Target: an electron affinity of 3.5 eV for SrAlGaSe4 (P4/nbm), to within 0.1 eV. Variable: thickness of a film with (100) faces. Calculations: r2SCAN, the unnamed code. Calculations are available only at 3.8, 7.7, 11.5 and 15.3 Å.

At 15.3 Å, the calculation yields 3.9 eV. Run 1 was placed at a boundary setting and returned a value above the target. All remaining candidates lie on one side of it. The next run, at 11.5 Å, returned 3.7 eV. Since the change was in the right sense but too small, 7.7 Å is tried next, giving 3.5 eV. This meets the target within the tolerance. No further runs were made.

Complete list of runs, in order of execution:

| thickness (Å) | electron affinity (eV) |
|---|---|
| 15.3 | 3.9 |
| 11.5 | 3.7 |
| 7.7 | 3.5 |